### Finding a crystal with a chosen density among crystals that contain oxygen

The aim is to find which of 15 crystals that contain oxygen has a density of 6.75 g/cm³ to within 0.20 g/cm³. Candidates are taken one at a time and calculated with optB88-vdW in VASP.

Each candidate's mean atomic mass is already available and is shown in the table.

| candidate | mean atomic mass (u) |
|---|---|
| Al2O3 (R-3) | 20.4 |
| Cu2O (Pn-3m) | 47.7 |
| RhO2 (fluorite) | 45.0 |
| BaO2 (I4/mmm) | 56.4 |
| SiO2 (P6_422) | 20.0 |
| HfO2 (Pca2_1) | 70.2 |
| TiO (P4/mmm) | 31.9 |
| FePbO3 (cubic perovskite) | 62.2 |
| Al2O3 (R-3c) | 20.4 |
| SnO (P4/nmm) | 67.4 |
| BPO4 (I-4) | 17.6 |
| MgO2 (Pa-3) | 18.8 |
| Ag2O (Pn-3m) | 77.2 |
| TiO (WC type) | 31.9 |
| SnO2 (P4_2/mnm) | 50.2 |

Among crystals that contain oxygen, a higher mean atomic mass mostly goes with a higher density, according to earlier results. This guided which candidate to try next.

Our first candidate, HfO2, gives a density of 10.44 g/cm³.

Too high, so we move to a lower mean atomic mass. The candidate TiO (P4/mmm) has 31.9 u and gives 3.27 g/cm³.

A linear estimate from the last two results gives a mean atomic mass of about 50.5 u. The closest remaining candidate is SnO2, at 50.2 u. It gives 6.68 g/cm³.

Since this crystal meets the target, we stop here.